Among 10 crystals of space group I-4, we seek one with an effective hole mass of 0.596 mₑ within 0.070 mₑ. The effective hole mass is calculated for one candidate at a time with PBEsol in VASP.

The minimum direct gap of each candidate, known from earlier calculations, is listed below.

```
candidate   minimum direct gap (eV)
ZnCdCl4                       3.502
VBi2SbO8                      2.221
Zr2TiGeO8                     3.429
AlGaCu2S4                     1.261
HfC5N8                        1.464
Li2AlGaSe4                    2.499
ZnHgSnS4                      1.228
GaAuSnS4                      0.804
Mg5Te4Se                      2.285
AlCdSbS4                      1.462
```

As earlier results for crystals of space group I-4 show, candidates whose minimum direct gap is larger usually have an effective hole mass that is larger as well. The search is steered by this trend. The initial candidate, Mg5Te4Se, returns an effective hole mass of 0.439 mₑ. With the result too low, Li2AlGaSe4 is selected for its larger minimum direct gap (2.499 eV). Its calculated value is 0.490 mₑ. The result being too low, the search proceeds to Zr2TiGeO8, whose minimum direct gap of 3.429 eV is larger. It returns 2.012 mₑ. The search ends without a crystal meeting the target of 0.596 mₑ. Given the computed values and the selection rule, a suitable crystal should have a minimum direct gap in the range 2.499 eV to 3.429 eV, yet no untried candidate lies in that range. The nearest value, 0.490 mₑ, was obtained for Li2AlGaSe4.